The aim was a lattice parameter a of 5.4160 Å for Ga3InO6 (R3), within 0.0100 Å, by adjusting the share of Ga replaced by Sc. All runs were MACE-MPA-0 calculations in MACE 0.3.16. Bear in mind that the only settings available for runs are 0, 33.3, 66.7 and 100 %.

At 33.3 %, the starting point, the result was 5.2391 Å.

This falls short of the target. With only one point it is unclear in which direction to move, so the next run was at 66.7 %, which gave 5.3383 Å.

Fitting a straight line to the last two runs points to about 93 %. The run at 100 %, as close to that as the settings allow, gave 5.4115 Å.

That falls within the tolerance, so no further runs were needed.